# Band gap of Al3In2As4P (Imm2) as a function of biaxial strain in the (001) plane

For Al3In2As4P (Imm2), the biaxial strain in the (001) plane is varied until the band gap is within 0.01 eV of 2.19 eV. All runs use TASK in VASP 6.6.1. Crystal structures were relaxed with PBEsol before these calculations. The permitted settings are 0, +1, +2 and +3 %. No other values can be requested.

The search starts at 0 %, which gives 2.28 eV. After the first run, at a boundary setting, the value exceeded the target. The search continues on the one remaining side with +1 %, which yields 2.24 eV. From the last two points, a straight line predicts the target at about +2.3 %. Running at +2 %, the nearest available value, gives 2.19 eV. That lies within the tolerance, so no further runs are made.